At which biaxial strain in the (111) plane does the volume per atom of AlRu (CsCl type) reach 13.42 Å³, within 0.02 Å³? We answer this with calculations using PET-OMat-S in UPET. The available settings are -2.25, -1.5, -0.75 and 0 %. Values between them cannot be run.

We start at 0 %. The result is 13.57 Å³.

At this point the result is too high. It is known that stretching a crystal usually gives it more volume. Applying this, the next setting is −1.5 %, and the run gives 13.30 Å³.

A straight line through the last two runs reaches the target at about −0.83 %. The nearest available setting is −0.75 %, and it gives 13.43 Å³.

This lies within the tolerance around the target, and the search is complete after three runs.